## Which pressure gives SrBi2O6 (P-31m) the wanted band gap

Runs with AM05 in ABINIT 10.8.3 determine at which pressure the band gap of SrBi2O6 (P-31m) equals 1.59 eV, within 0.01 eV. Before these calculations, we relax all crystal structures with HSE06. We can run calculations only at 0, 2.5, 5 and 7.5 GPa.

The first run, at 0 GPa, gives 1.44 eV.

The first run uses a setting at the end of the available range and gives a value that is too low. Only settings on one side remain, so the next run uses 2.5 GPa, which gives 1.50 eV.

We keep the direction and extend the step to 5 GPa. The result is 1.55 eV.

A straight line through the two latest results meets the target near 7.0 GPa, so the next run uses 7.5 GPa and returns 1.59 eV.

With the result inside the tolerance around the target of 1.59 eV, the search finishes after four runs.